At which pressure does the density of In4SiO8 (C2/m) reach 6.583 g/cm³, within 0.050 g/cm³? This was determined by PBEsol calculations in VASP 6.6.1. Results can be obtained at 0, 4, 8, 12 and 16 GPa, but not at intermediate or further settings.

The value obtained at 0 GPa, the starting point, is 6.055 g/cm³. So far the value is too low. It is known that pressure raises the density. The search therefore continues with 4 GPa, and the result is 6.374 g/cm³. According to a straight line through the last two values, the target should be met at roughly 6.6 GPa. The run at 8 GPa, the nearest setting available, gives 6.580 g/cm³. This value meets the target within the tolerance, and the search is therefore complete.